Question: at which pressure does the density of ScAlO3 (R3c) reach 4.142 g/cm³, within 0.008 g/cm³? Calculations with PET-OMAD-S in UPET 0.3.1 answer it. Runs are possible only at 0, 2.5, 5 and 7.5 GPa.

Starting at 5 GPa gives 4.197 g/cm³. Pressure raises the density. With the current value too high, the next setting is 2.5 GPa, which yields 4.142 g/cm³. The result is within tolerance, which ends the search after two runs.